Selecting from crystals of three elements a crystal with a wanted longitudinal speed of sound

Among 14 crystals of three elements, we seek a longitudinal speed of sound of 7.71 km/s, within 0.10 km/s. Each trial is one PBEsol calculation in VASP.

From earlier calculations, the candidates have the following values of volume per atom.

| candidate | volume per atom (Å³) |
|---|---|
| K2AuSb (Cmcm) | 32.82 |
| NiPtGe (P4/nmm) | 13.42 |
| ZrSiTe (P4/nmm) | 20.84 |
| BeHgS2 (R3m) | 19.27 |
| HfWC (P3m1) | 13.77 |
| GaTlSe2 (I4/mcm) | 25.26 |
| HfMoSi (P3m1) | 17.31 |
| Rb2Hf2O5 (P4/mmm) | 16.11 |
| NbV2W (Heusler) | 14.68 |
| InAlN2 (R-3m) | 10.42 |
| Cs3RbH4 (Pm-3m) | 29.74 |
| K3SeF (Pm-3m) | 26.12 |
| SrPbF4 (P4/mmm) | 16.52 |
| Mg8SiSn3 (Pm-3m) | 24.36 |

Guide: in earlier results for crystals of three elements, the longitudinal speed of sound is mostly lower where the volume per atom is larger.

The first candidate is K3SeF, with a longitudinal speed of sound of 4.11 km/s. To bring the value up, we choose a smaller volume per atom. NiPtGe has 13.42 Å³ and gives 4.43 km/s. Since the value is too low, InAlN2 follows, its volume per atom being smaller at 10.42 Å³. It yields 7.64 km/s. Its value matches 7.71 km/s within the tolerance, so this is the crystal looked for.